At what share of O replaced by N does Si3GeO8 (C2/m) have a lattice parameter b of 5.5210 Å, to within 0.0020 Å? I find out with calculations in SevenNet, using SevenNet-0. Only the settings 0, 4.17, 6.25 and 12.5 % are open to calculation.

At 12.5 % the result is 5.5404 Å. I began at an extreme setting, and the value came out too high. That leaves the settings on a single side, and of these I take 4.17 % next. The result is 5.5138 Å. A straight line through the last two runs reaches the target at about 6.4 %. The nearest setting available is 6.25 %, which gives 5.5209 Å. With this value inside the tolerance, the search is complete after three runs.

The following table collects the runs I have described, kept in the order I ran them.

```
share replaced (%)	b (Å)
12.5	5.5404
4.17	5.5138
6.25	5.5209
```